Target: an in-plane stress of −6.7 GPa for YNi2B2C (I4/mmm), within 0.5 GPa. Calculations with PBE in VASP 6.6.1 search over biaxial strain in the (001) plane. The search is limited to runs at -2, -1, +1 and +2 %.

Run one: +2 %, with 4.5 GPa.

The current value is too high. As more stretching needs more tensile stress, the search steps to −1 % and obtains −2.9 GPa.

A straight line through the last two runs reaches the target at about −2.5 %. The nearest available setting, −2 %, gives −6.4 GPa.

That meets the target of −6.7 GPa within tolerance. The search stops here, after three runs.

Every run described, listed in order:

| strain (%) | in-plane stress (GPa) |
|---|---|
| 2 | 4.5 |
| −1 | −2.9 |
| −2 | −6.4 |